The search covers 12 crystals that contain aluminium and stops at one whose elastic constant C13 is 59.47 GPa, within 5.00 GPa. Calculations use PBEsol in the unnamed plane-wave code, one candidate per run.

For each candidate, the volume per atom is already known from earlier calculations:

| candidate | structure | volume per atom (Å³) |
|---|---|---|
| Lu6AlGaO12 | R-3 | 12.5 |
| Sc3Al3In5BN12 | P31m | 12.8 |
| ThAl8Pd4 | I4/mmm | 16.2 |
| Ti2Al2NiCu2Pt | P-4m2 | 13.4 |
| Mg2AlCuTe4 | I-42m | 29.9 |
| AlRhRuMo | P4mm | 13.7 |
| ScAlGaInO6 | R3 | 10.6 |
| Al3NiCuPt | P4mm | 13.0 |
| Sc3Al3Ga2Pt | P-62m | 17.3 |
| Mg2AlAgS4 | I-42m | 21.6 |
| Al3NiCu | P3m1 | 13.9 |
| Ca2AlAgTe4 | I-42m | 36.0 |

In crystals that contain aluminium, the elastic constant C13 is mostly lower when the volume per atom is larger, as earlier results show. The search uses this trend to pick candidates. The first run, for ScAlGaInO6, yields an elastic constant C13 of 120.72 GPa. Too high. The next candidate, Sc3Al3Ga2Pt, has a larger volume per atom of 17.3 Å³ and gives 72.20 GPa. The last two results define a straight line that meets the target at a volume per atom of about 19.1 Å³. The nearest remaining candidate, Mg2AlAgS4 at 21.6 Å³, yields 56.58 GPa. The value meets the target 59.47 GPa within the tolerance, so this crystal is the result of the search.